Using VASP 6.6.1 and PBEsol, the volume per atom of 13 crystals of space group P6_3mc is calculated one candidate at a time until a value of 22.82 Å³ within 0.60 Å³ is found. Each candidate is listed below with its known mean atomic mass.

```
candidate  mean atomic mass (u)
CeCuSn                    107.5
CuCSN                      30.4
NaHgP                      84.9
MgCu4O5                    35.8
LiZnSb                     64.7
Li2SeS                     31.2
SiSn6O8                    57.9
TaNbCN                     75.0
YAuSn                     134.9
HgCdTe2                   142.1
AgCSN                      41.5
AuCSN                      63.8
VRuCN                      44.5
```

For crystals of space group P6_3mc, earlier results indicate that the volume per atom is mostly larger where the mean atomic mass is higher. Candidates are chosen accordingly.

The volume per atom of AgCSN, taken first, comes out as 21.62 Å³.

A higher mean atomic mass is sought because the last value is too low. The candidate VRuCN (44.5 u) is taken and gives 9.27 Å³.

The value obtained for VRuCN moved in the wrong direction, so the mean atomic mass alone does not decide the outcome. Further candidates are calculated. With the result too low, CeCuSn is calculated next, as its mean atomic mass of 107.5 u is higher. The value obtained is 21.97 Å³.

As the last value lies below the target, YAuSn, with a higher mean atomic mass of 134.9 u, follows. It yields 22.77 Å³.

The search is concluded after four runs. The candidate YAuSn gives 22.77 Å³, which meets the target of 22.82 Å³.